This search aimed to find the strain along [001] under uniaxial stress that brings the minimum direct gap of ZrHfO4 (P-4m2) to 4.13 eV, within 0.02 eV. All runs used PW91 in GPAW. Before these calculations, all structures had already been relaxed with PBEsol. Calculations could be set up at -3, -2, -1 and 0 % and at no other settings.

The first run, at 0 %, gave 4.22 eV.

After the first run at the end of the range gave too high a value, the only settings left were on one side of it. We ran -1 % next. The result was 4.14 eV. This was within the tolerance, so the search ended after two runs.